Search over share of Ge replaced by Si for the mean nearest-neighbour distance of GeSn (Imm2)

GeSn (Imm2): vary share of Ge replaced by Si until the mean nearest-neighbour distance is 2.501 Å (tolerance 0.003 Å). Calculated with GFN1-xTB using tblite. Runs are available only at 0, 25, 50, 75 and 100 %.

Start at 100 %. Result: 2.477 Å.

Result of the first run is below the target. That run already sat at the limit of the range, so the search can only move one way. 75 % gives 2.490 Å.

A line through the last two results gives about 54 %. Nearest setting is 50 %, result 2.501 Å.

That meets the tolerance. No further runs needed.